**Target volume per atom across crystals of four elements**

One at a time, 11 crystals of four elements are calculated with PBEsol in VASP until one reaches a volume per atom of 29.4 Å³, within 0.5 Å³.

For guidance, the mean atomic mass of each candidate is given here.

| candidate | structure | mean atomic mass (u) |
|---|---|---|
| MnWSeS | P3m1 | 87 |
| Hf4Ti4CN7 | Amm2 | 63 |
| InAgB2C2 | P-3m1 | 45 |
| Zr10AlGaSi6 | P-31m | 65 |
| BaPd2SbP | P4mm | 101 |
| MgCdGe2O6 | Pmn2_1 | 38 |
| Ge2Bi2Te3Se2 | Cm | 123 |
| Ta2Ni3Ru2Si8 | R3m | 64 |
| TiCoPtRu | Pmmm | 101 |
| Zn3SiGe2N6 | C2/m | 38 |
| Zn2SiSnO6 | P2_1/c | 37 |

Among crystals of four elements, earlier results link a higher mean atomic mass to a larger volume per atom in most cases. The search uses this.

Candidate one is Zn3SiGe2N6, at 9.2 Å³.

Since the result lies below the target, Ge2Bi2Te3Se2 comes next, with a higher mean atomic mass of 123 u. Its value is 29.4 Å³.

That matches the target of 29.4 Å³, so this is the crystal sought. The search ends after two runs.